To determine which of 12 crystals of three elements has a shear modulus of 124 GPa (tolerance 4 GPa), successive r2SCAN calculations were performed in VASP, one candidate at a time.

Earlier calculations provide the volume per atom of each candidate. These are collected in the following table.

| candidate | volume per atom (Å³) |
|---|---|
| MgAl2O4 (spinel) | 9.41 |
| GaTlSb2 (P-4m2) | 32.91 |
| HfPbO3 (cubic perovskite) | 13.88 |
| ZrHf3N4 (Pm-3m) | 11.63 |
| Ca3GeN (Pm-3m) | 22.15 |
| ScSbO3 (R3m) | 14.86 |
| ScPdSb (half-Heusler) | 21.32 |
| Si5GeSn2 (P-42m) | 23.76 |
| Pb4SeS3 (Pmmm) | 27.36 |
| ZrAl2B6 (R-3m) | 9.29 |
| VFeSb (half-Heusler) | 15.88 |
| CdSiSb2 (I-42d) | 30.40 |

The selection relied on a trend seen in earlier results for crystals of three elements, in which a larger volume per atom usually accompanies a lower shear modulus.

For the first candidate, MgAl2O4, the calculation gave 109 GPa.

To raise the value, a candidate with a smaller volume per atom was selected. ZrAl2B6, with 9.29 Å³, gave 127 GPa.

This crystal thus satisfies the target of 124 GPa and concludes the search.